Tuning the thickness of a film with (100) faces to reach a chosen electron affinity for GaAlN2 (P-4m2)

For GaAlN2 (P-4m2), the question was which thickness of a film with (100) faces would bring the electron affinity to 3.80 eV, within 0.02 eV. Runs with PBEsol in VASP were made to settle it. The available settings were 4.7, 7.9, 11 and 14.1 Å, and no calculations were made between or beyond them.

A first run was made at 14.1 Å. It gave 3.65 eV.
With the first run at the end of the available range and its result too low, every remaining candidate lay on one side. We took 11 Å next and obtained 3.70 eV.
The direction was right, though the step was too small. A run at 7.9 Å, further along, gave 3.79 eV.
With the result inside the tolerance around the target of 3.80 eV, the search finished after three runs.